**Search over strain along [010] under uniaxial stress for a target uniaxial stress of Mo4Se5S3 (Cm)**

Using tblite with GFN1-xTB, I looked for the strain along [010] under uniaxial stress at which the uniaxial stress of Mo4Se5S3 (Cm) came to -1.3 GPa, allowing a deviation of 0.1 GPa. The calculations could only be run at -1, -0.5, +0.5 and +1 %.

Starting at +0.5 %, I got 0.6 GPa.
The result so far was too high, and more stretching needs more tensile stress. That pointed to -0.5 % as the next setting, which gave -0.6 GPa.
A linear estimate from the previous two points gave about -1.08 %. I ran the nearest available setting, -1 %, which gave -1.3 GPa.
That was within the tolerance of the target, so the search stopped there.